### Finding the right biaxial strain in the (010) plane for a target in-plane stress of GaIn4Sb2As3 (Cm)

The question here: at what biaxial strain in the (010) plane does the in-plane stress of GaIn4Sb2As3 (Cm) reach -0.664 GPa, within 0.200 GPa? We answer it with PET-OMAD-S+D3(BJ) calculations in UPET 0.3.1. Calculations can be done at -1.6, -0.8, +0.8 and +1.6 % and at no other settings.

Our first calculation is at -1.6 %, and it gives -1.542 GPa. We are too low at the moment. Recall that more stretching needs more tensile stress. Following that, we try +0.8 % next, which gives 0.759 GPa.

A straight line through the last two runs reaches the target at about -0.68 %. The nearest available setting is -0.8 %, and it gives -0.777 GPa. That meets the target, so we stop after three runs.